For MnIr (P4/mmm), the question is which biaxial strain in the (001) plane yields a volume per atom of 12.571 Å³ within 0.040 Å³. Calculations with LDA, carried out in VASP 6.6.1, provide the answer. It should be kept in mind that the calculations were restricted to -2.4, -1.2, 0, +1.2 and +2.4 %.

We begin at -2.4 %, where the calculation yields 11.937 Å³.

The current value is too low, and the physics offers a clear guide here: stretching a crystal usually gives it more volume. Following this, the search turns to 0 %, where the value is 12.292 Å³.

A linear estimate from the last two results places the target near +1.9 %. We therefore run at +2.4 %, the closest available setting, and obtain 12.646 Å³.

The target lies between the results at 0 % and +2.4 %, so the next run is at +1.2 %, between the two. It gives 12.470 Å³.

The settings +1.2 % and +2.4 % are neighbours in the available range, and the target of 12.571 Å³ lies between their results, yet neither result falls within the tolerance. The closest is +2.4 %, with 12.646 Å³. A straight line between the two results would reach the target at about +1.9 %.